The task is to find the pressure at which the lattice parameter c of C (P6_3/mmc) reaches 4.1157 Å, within 0.0010 Å. Calculations with GFN1-xTB in tblite 0.8.0 answer it. Only 0, 2, 4, 6 and 8 GPa can be used. Other settings are not available for runs.

First run: at 0 GPa, the value is 4.1307 Å. So far the result is too high. Since pressure usually shortens the lattice parameters, the search moves to 2 GPa. That run gives 4.1257 Å. The last two runs suggest, on a straight line, a setting of about 6.0 GPa. The nearest available one is 6 GPa. At 6 GPa, the value is 4.1159 Å. The target is met. The search ends here, after three runs.